**Selecting from crystals of space group P4/mmm by transverse speed of sound**

Using UPET with PET-OMat-S, candidates from 11 crystals of space group P4/mmm are calculated one by one until one has a transverse speed of sound of 1.590 km/s within 0.060 km/s.

Known values of mean atomic mass for the candidates are as follows.

```
candidate	mean atomic mass (u)
Al3Cu2Ag	53
Ca2TiNiO6	28
Pb4TeSe2S	143
Mn5Co4Pt	71
MnAl2Ag	54
ZrCoSi2	52
NiW	121
Al3AuRu2	80
In4AuPd	127
Mn6GePb	76
V2FeRu	65
```

Earlier results for crystals of space group P4/mmm show that those with a higher mean atomic mass mostly have a lower transverse speed of sound. This guides the choice. For Al3Cu2Ag, the first candidate, the transverse speed of sound is 2.024 km/s. Too high. Turning to a higher mean atomic mass, the next candidate is Mn5Co4Pt (71 u), which gives 2.923 km/s. The result for Mn5Co4Pt moved away from the target, against the rule of thumb, so mean atomic mass is not all that counts. The search goes on. With the value too high, In4AuPd is tried next for its higher mean atomic mass of 127 u. Result: 1.673 km/s. Above target, so the search moves to a higher mean atomic mass: Pb4TeSe2S at 143 u gives 1.614 km/s. That matches the target of 1.590 km/s, so this is the crystal the search was looking for. Total: four runs.